For MgTl (CsCl type), the biaxial strain in the (001) plane is varied until the volume per atom comes to 23.870 Å³ within 0.030 Å³, with each run calculated by PBEsol in VASP. We can run the calculations at -0.75, 0, +0.75 and +1.5 %, and at no other settings.

The first run, at 0 %, gives 23.646 Å³. So far the result is too low. It is known that stretching a crystal usually gives it more volume. Following this, the search moves to +1.5 % and obtains 23.994 Å³. From the last two runs, a straight line puts the target at about +0.97 %. Closest to that is +0.75 %, with a result of 23.866 Å³. After three runs, +0.75 % gives 23.866 Å³, which is close enough to 23.870 Å³.